Which of 10 crystals that contain yttrium has a formation energy of -0.6405 eV/atom, within 0.1000 eV/atom? We calculate the formation energy for one candidate at a time, using LDA in SIESTA 5.4.2.

Earlier calculations provide a useful starting point. The table lists the mean nearest-neighbour distance of every candidate.

```
candidate         mean nearest-neighbour distance (Å)
YTaO4 (C2/c)                                    1.951
YScAl2O6 (R3)                                   1.950
Y3Al3Ni2Pd (P-6)                                2.652
YAlO3 (R-3)                                     1.953
YAlN2 (P3m1)                                    1.966
YScAl2N4 (Pmm2)                                 2.087
Y3Sc3GaN7 (R3m)                                 2.265
YSc2InN4 (C2/m)                                 2.256
YPt5 (P6/mmm)                                   2.701
Ba2YTaF12 (C222)                                2.115
```

For crystals that contain yttrium, earlier results suggest a pattern. Where the mean nearest-neighbour distance is larger, the formation energy is mostly higher as well. We let this guide the search.

Our first calculation is for YAlN2. The formation energy is -1.7366 eV/atom.

We are below the target, so the next crystal should have a larger mean nearest-neighbour distance. YSc2InN4 fits, with 2.256 Å, and gives -1.8784 eV/atom.

The result for YSc2InN4 moved away from the target, against the rule of thumb. So the mean nearest-neighbour distance is not all that matters. The search goes on. We are below the target, so the next crystal should have a larger mean nearest-neighbour distance. Y3Al3Ni2Pd fits, with 2.652 Å, and gives -0.7316 eV/atom.

That value is near enough to the target, and we stop here with this crystal.